For SiC (wurtzite), the aim is a uniaxial stress of −13.77 GPa, within 1.00 GPa, and the strain along [0001] under uniaxial stress needed for it is sought through calculations with PBEsol in VASP 6.6.1. Runs could be performed at -2.4, -1.2, +1.2 and +2.4 % and at no other settings.

Starting at +2.4 %, the value obtained is 12.32 GPa. Here the value was too high, and more stretching needs more tensile stress. The next setting chosen on that basis was +1.2 %, giving 6.30 GPa. A straight line through the last two runs reaches the target at about −2.8 %. The nearest available setting is −2.4 %, which gives −13.22 GPa. This meets the target: at −2.4 % the value is −13.22 GPa, after three runs in all.